Screening crystals that contain magnesium for a given density

Which of 12 crystals that contain magnesium has a density of 2.590 g/cm³, within 0.100 g/cm³? The density is calculated for one candidate at a time, with PET-OMat-S in UPET 0.3.1.

For all candidates, the mean atomic mass is known in advance. The values are as follows.

| candidate | structure | mean atomic mass (u) |
|---|---|---|
| MgZn2Se2S | I-4m2 | 58 |
| MgSiSbAs | P-4 | 62 |
| MgGeAs2 | I-42d | 62 |
| Mg2PtSn | P6_3/mmc | 91 |
| Li2MgGe2Sn | R3m | 50 |
| MgZnFeNi | Pmm2 | 51 |
| MgMnF4 | Cmmm | 26 |
| MgCr4O8 | F-43m | 28 |
| Mg2Hg4SeS5 | P3m1 | 91 |
| Mg10ZnPb | P-62m | 43 |
| CaMgB8 | Pmn2_1 | 15 |
| Y2MgO4 | I4/mmm | 38 |

For crystals that contain magnesium, earlier results link a higher mean atomic mass with a higher density in most cases. The choice of the next candidate followed this rule.

First, Li2MgGe2Sn is tried. It gives a density of 3.885 g/cm³.

This is too high. A crystal with a lower mean atomic mass is next. This is MgCr4O8, with a mean atomic mass of 28 u. It gives 3.990 g/cm³.

Contrary to the rule of thumb, MgCr4O8 gives a result further from the target. The mean atomic mass does not account for everything. The search continues. Since the value was too high, the next candidate needed a lower mean atomic mass. CaMgB8, at 15 u, was run and gave 2.653 g/cm³.

This crystal is the one sought. The search needed three runs in total.